**Setting the band gap of GaInN2 (R3m): a search over share of Ga replaced by Al**

The question is which share of Ga replaced by Al brings the band gap of GaInN2 (R3m) to 0.664 eV, within 0.030 eV. Calculations with PBEsol in the unnamed plane-wave code answer it. Runs are available only at 0, 33.3, 66.7 and 100 %.

Starting at 33.3 %, the calculation gives 0.435 eV. The value is too low, and one run does not show the direction. A second run at 0 % gives 0.189 eV. A straight line through the last two runs reaches the target at about 64 %. The nearest available setting, 66.7 %, gives 0.645 eV. This meets the target of 0.664 eV within tolerance, so no further runs are needed.